An ionisation energy of 8.19 eV, within 0.20 eV, is the target for a search among 15 films that contain oxygen. Each candidate is calculated in turn with r2SCAN in the unnamed code.

Earlier calculations give the band gap of every candidate, as listed in the following table.

| candidate | crystal structure | film | band gap (eV) |
|---|---|---|---|
| CsRbO2(100) | Imm2 | 10.5 Å | 1.4 |
| Sc2O3(100) | C2/m | 16.9 Å | 4.3 |
| LuGaO3(11-20) | R3c | 10.8 Å | 3.4 |
| LiTaO3(11-20) | R3c | 7.8 Å | 3.6 |
| CoAgO2(11-20) | P6_3/mmc | 7.1 Å | 0.3 |
| SrW2O6(010) | C2/m | 13.2 Å | 1.7 |
| MgZn3Cd2O6(10-10) | P31m | 15.3 Å | 1.4 |
| Al2Ga2GeO8(001) | C2/m | 15.2 Å | 2.2 |
| TiO2(010) | Pbca | 9.3 Å | 3.0 |
| BaSrCu2O3(100) | – | 13 Å, Sr at the surface | 1.9 |
| GaBiO3(001) | Pcca | 19.8 Å | 2.3 |
| AlGaTeO6(100) | P-42_1m | 6.9 Å | 1.8 |
| Zr5Ti5S2O18(100) | – | 10 Å, S at the surface | 2.7 |
| ZrGe2O6(10-11) | P-31m | 12.4 Å | 3.8 |
| NiMoO4(110) | Cmcm | 9.4 Å | 1.1 |

For films that contain oxygen, earlier results indicate that the ionisation energy is mostly higher where the band gap is larger. Candidates are chosen accordingly. The first candidate is MgZn3Cd2O6(10-10), with a calculated ionisation energy of 5.82 eV. As the last value lies below the target, TiO2(010), with a larger band gap of 3.0 eV, follows. It yields 8.24 eV. This crystal is therefore the one sought, and the search ends after two runs.